To find out at which strain along [1-100] under uniaxial stress the volume per atom of Si3Sn (P3m1) equals 24.25 Å³ within 0.02 Å³, a series of GFN1-xTB runs was made in tblite. Keep in mind that results exist only at 0, +1.2, +2.4 and +3.6 %.

Starting at 0 %, we get 24.12 Å³. The value so far is too low. Since stretching a crystal usually gives it more volume, the next setting to try is +2.4 %, which gives 24.39 Å³. Drawing a straight line through the last two results puts the target near +1.2 %. The nearest setting we can use is +1.2 %, with a result of 24.26 Å³. This is close enough to the target of 24.25 Å³, and the search ends after three runs.